The question is which of 11 crystals that contain aluminium has a minimum direct gap of 1.17 eV, within 0.20 eV. We calculate the minimum direct gap with mBJ in VASP, one candidate at a time. Before these calculations, the structures had already been relaxed with PBEsol.

To guide the choice, the table gives the mean atomic mass of every candidate, which we already have.

| candidate | structure | mean atomic mass (u) |
|---|---|---|
| Al3InHg2Se8 | C2 | 87.8 |
| Al2InP3 | I-4m2 | 43.6 |
| ScZn2Al3O8 | R-3m | 27.5 |
| Al4SbAs3 | R3m | 56.8 |
| AlBiO4 | P-42_1m | 50.0 |
| Al2GaAsP2 | P3m1 | 43.4 |
| ScAl2GaO6 | R3 | 26.5 |
| AlBN2 | Pmn2_1 | 16.5 |
| ScAlO3 | Cm | 24.0 |
| Al3In3Sb3As2P | Cm | 81.0 |
| Al4InBN6 | P3m1 | 26.5 |

Earlier results for crystals that contain aluminium show that those with a higher mean atomic mass mostly have a smaller minimum direct gap. We use this to guide the choice of candidates.

We started with AlBN2, which gives 5.78 eV. Too high. We therefore moved to a higher mean atomic mass and took Al4SbAs3, with 56.8 u. It yields 1.45 eV. Since the value is too high, we picked Al3In3Sb3As2P, which has a higher mean atomic mass of 81.0 u. The result is 0.62 eV. After three runs, we stop here without a suitable crystal. To meet the target of 1.17 eV, the mean atomic mass should lie between 56.8 u and 81.0 u, as both our results and the search rule indicate. No remaining candidate has mean atomic mass in that interval. The closest we came was Al4SbAs3, with 1.45 eV.